For ZrH2 (I4/mmm), the task is to tune the pressure until the elastic constant C33 is 203.0 GPa to within 2.0 GPa. The calculations were done with PBEsol in VASP. For reference, the setup only allows runs at 0, 5, 10 and 15 GPa.

At 0 GPa, the first calculation comes out at 158.8 GPa. Since the first run used an extreme setting and its value was too low, the search can only move one way from there. The next run, with 10 GPa, gave 190.2 GPa. Going by a straight line through the previous two points, the target should be near 14.1 GPa. At 15 GPa, the nearest setting on offer, the result is 204.4 GPa. That sits within the tolerance of the target, so no further runs are needed. Total: three runs.